Search among 14 crystals of space group I4/mmm for one with a formation energy of -0.256 eV/atom, with a tolerance of 0.050 eV/atom. The formation energy of each candidate is calculated in turn, with r2SCAN+SOC in the unnamed plane-wave code.

From earlier runs, the volume per atom of each candidate is as follows.

| candidate | volume per atom (Å³) |
|---|---|
| ZrW2N3 | 10.7 |
| Ta8W | 17.8 |
| TaNb6 | 18.0 |
| Hf2TiC3 | 11.8 |
| ZrV3N4 | 9.6 |
| AlCd2Cu5 | 13.9 |
| W3Si4 | 13.7 |
| Hf2WC3 | 11.6 |
| ZrNb3N4 | 11.0 |
| VW2 | 14.9 |
| Hf2TaC3 | 11.9 |
| Pt3Re | 14.9 |
| Ti3WC4 | 10.1 |
| Li2BC2 | 9.8 |

Within crystals of space group I4/mmm, earlier results mostly pair a larger volume per atom with a higher formation energy. The selection follows this. Starting with ZrV3N4, the result is -1.245 eV/atom. Below target, so the next pick is AlCd2Cu5, whose volume per atom, 13.9 Å³, is larger. Result: -0.054 eV/atom. The linear estimate from the last two results is a volume per atom of about 13.2 Å³. Of the crystals left, W3Si4, at 13.7 Å³, is nearest, and it gives -0.250 eV/atom. That matches the target within tolerance, and the search ends with this crystal.